The target is a band gap of 1.678 eV for KZnP (P6_3/mmc), with a tolerance of 0.002 eV. The setting varied is the biaxial strain in the (0001) plane. Each run uses HSE06@PBE in GPAW 26.7.0. The crystal structures were relaxed beforehand with PBE. The set of possible settings was limited to -1, 0, +1 and +2 %.

The first run, at 0 %, gives 1.673 eV. This is too low. One run does not show which direction to go, so a second run is made at -1 %. It gives 1.677 eV. The result is within the tolerance. No further runs are needed.